The study searches 12 crystals of four elements for one with a formation energy of -1.540 eV/atom, within 0.060 eV/atom. We compute the formation energy for one candidate after another, using LDA in CP2K. Earlier calculations give the volume per atom of each candidate, as the table lists.

```
candidate    structure  volume per atom (Å³)
Sb2As2Te5Se         Cm                 28.50
SiPbAsP            R3m                 26.64
Sc2AlInN4         C2/m                 10.59
Ag2HgSnSe4       I-42m                 26.62
AlGa3SbN3         Pmm2                 15.35
MgMnSeS           Pmm2                 23.01
Zr3Ti3In2C2      P-4m2                 16.37
Al2GaInS6           R3                 18.02
MgAlGaSe4          I-4                 24.27
Al2Ga4As3P3      P-4m2                 20.99
SnBiSbSe4          R3m                 25.35
ScAlSb2O6          R3m                 12.39
```

The choice follows a trend in earlier results for crystals of four elements: a larger volume per atom usually comes with a higher formation energy.

1. Our first calculation, on Sb2As2Te5Se, returns -0.030 eV/atom.
2. The result exceeds the target. We therefore pick AlGa3SbN3, whose volume per atom is smaller at 15.35 Å³, and obtain -0.511 eV/atom.
3. Since the value lies above the target, we choose a smaller volume per atom and calculate Sc2AlInN4 (10.59 Å³), which gives -1.520 eV/atom.

The calculation on Sc2AlInN4 gives -1.520 eV/atom, which meets the target of -1.540 eV/atom. The search ends after three runs.